# Screening of crystals that contain arsenic for a target mean nearest-neighbour distance

It is to be found which of 15 crystals that contain arsenic reaches a mean nearest-neighbour distance of 3.090 Å to within 0.020 Å. For this, PBEsol calculations in SIESTA are run on one candidate at a time. For all candidates, the mean atomic mass is known in advance. The values are given in the following table.

| candidate | mean atomic mass (u) |
|---|---|
| Ga2SbAs (Pmn2_1) | 84 |
| FeAs (Pnma) | 65 |
| GaSbAs2 (R3m) | 85 |
| KZn4As3 (P4/mmm) | 66 |
| GaAs (wurtzite) | 72 |
| Ga2AsP (R3m) | 61 |
| NaBeAs (P6_3/mmc) | 36 |
| GaInAsN (Pmm2) | 68 |
| GaIn4Bi3As2 (I-4m2) | 131 |
| AlIn3As4 (P-43m) | 84 |
| Cd2AsCl (R3m) | 84 |
| NiAs (NiAs type) | 67 |
| SbAs (CsCl type) | 98 |
| Ga2InSbAs2 (P3m1) | 88 |
| SrRu2As2 (I4/mmm) | 88 |

Among crystals that contain arsenic, a higher mean atomic mass has mostly been found together with a larger mean nearest-neighbour distance in earlier results. The choice of the next candidate is guided by this.

A first calculation was made for NaBeAs, giving 2.496 Å.

Since the result was too low, SbAs was chosen next for its higher mean atomic mass of 98 u. A value of 3.101 Å was obtained.

This is the crystal that was looked for, and no further candidates are examined. In total, two runs were required.